### Selecting from films with (010) faces by ionisation energy

The task is to find, among 12 films with (010) faces, a crystal whose ionisation energy is 5.2 eV, with a tolerance of 0.1 eV. Each candidate is calculated in turn using HSE06@PBE in GPAW. The crystal structures had been relaxed beforehand with another method, PBEsol. Each candidate's band gap, known from earlier work of this kind, is given in the table that follows.

| candidate | crystal structure | film | band gap (eV) |
|---|---|---|---|
| RbTlTe(010) | Pnma | 5.1 Å | 1.95 |
| Cd3TeSeS(010) | Cm | 6.5 Å | 2.37 |
| Ga4TeSe5(010) | – | 12 Å, Te at the surface | 1.91 |
| Ge5Te4S(010) | Cm | 6.1 Å | 0.81 |
| GeSnTe2(010) | Cm | 6.4 Å | 0.61 |
| Ge3TeSeS(010) | Cm | 4.0 Å | 1.43 |
| ZrHfO4(010) | Pmmn | 5.4 Å | 4.31 |
| Al5InAs3P3(010) | Cm | 17.9 Å | 1.58 |
| Si2GeN4(010) | P2_1/m | 6.0 Å | 2.96 |
| Al2GaInN4(010) | Cm | 4.8 Å | 2.18 |
| CsInSe3(010) | P2_1/c | 11.8 Å | 2.56 |
| AlGaInP3(010) | Imm2 | 5.9 Å | 1.03 |

Earlier results for films with (010) faces show that those with a larger band gap mostly have a higher ionisation energy. This guides the choice of the next candidate.

The search begins with Cd3TeSeS(010), for which the calculation gives 6.1 eV. Since the value exceeds the target, the next candidate should have a smaller band gap. This is Ge3TeSeS(010), at 1.43 eV, which yields 5.1 eV. The result fits the target, so this is the crystal in question. In all, two runs were made.